We used LAMMPS with Tersoff to work out which share of Ge replaced by Si gave Ge (diamond) a mean nearest-neighbour distance of 2.447 Å, allowing 0.005 Å either way. Only the settings 0, 25, 50, 75 and 100 % are admissible for the calculations.

We started at 50 % and got 2.400 Å.

That was too low, and from one run we could not tell which way to move, so we ran a second one at 100 %. It gave 2.352 Å.

The linear estimate from the last two runs put the target at about 1 %, so we went to 0 %, the nearest available setting. That gave 2.449 Å.

This was close enough to 2.447 Å, so no further runs were needed.